For Pb3SeS2 (I4/mmm), I searched for the share of Pb replaced by Sn that sets its volume per atom to 25.19 Å³, within 0.10 Å³, using PBEsol in the unnamed code. Only the following settings could be computed: 0, 16.7, 66.7, 83.3 and 100 %.

I began with 16.7 %, which gives 26.22 Å³.

Too high, but a single run does not show which way the value moves. A second run at 66.7 % gives 25.21 Å³. Since this is within the tolerance, there was no need for another run.